### A wanted band gap within a set of crystals that contain caesium

Here we search 12 crystals that contain caesium for a band gap of 4.059 eV within 0.200 eV. We run HSE06@PBE calculations in GPAW, one candidate after the other. Before these calculations, the structures had been relaxed with PBEsol, which is not the method used for the values here. Here are the candidates together with their known mean atomic mass.

```
candidate               mean atomic mass (u)
CsCl (CsCl type)                        84.2
Cs2TeBr6 (Fm-3m)                        97.0
Cs2NaTaS4 (Fddd)                        74.8
Cs4ZrHfBr12 (R-3m)                      97.8
Cs2HgSe (Heusler)                      136.3
Cs3As5O9 (P31m)                         54.0
Cs2Pb2Br5Cl (I4/mmm)                   111.5
CsNaGeCl6 (F-43m)                       49.0
CsHfTlF6 (P3m1)                         70.0
CsLiPb2Br6 (P4/mmm)                    103.4
Cs2NaLaBr4Cl2 (I4/mmm)                  81.8
Cs2GeSnI6 (P4/m)                       121.9
```

We can use what is known about crystals that contain caesium. In earlier results, those with a higher mean atomic mass mostly had a smaller band gap, and we choose the next candidate accordingly.

We begin with Cs3As5O9, which gives 4.274 eV. That is too high, so we turn to a crystal with a higher mean atomic mass: CsHfTlF6, with 70.0 u. It gives 7.212 eV. This is a reminder that mean atomic mass is only a guide. The result for CsHfTlF6 went the wrong way, and the search goes on. To bring the result down, we pick a crystal with a higher mean atomic mass, namely Cs2Pb2Br5Cl at 111.5 u. The calculation gives 2.049 eV. Fitting a straight line through the last two points, we aim for a mean atomic mass of about 95.3 u. That leads us to Cs2TeBr6 (97.0 u), which gives 2.588 eV. That is too low, so we turn to a crystal with a lower mean atomic mass: Cs2NaTaS4, with 74.8 u. It gives 3.954 eV. That is within the tolerance, so this crystal is the one we wanted.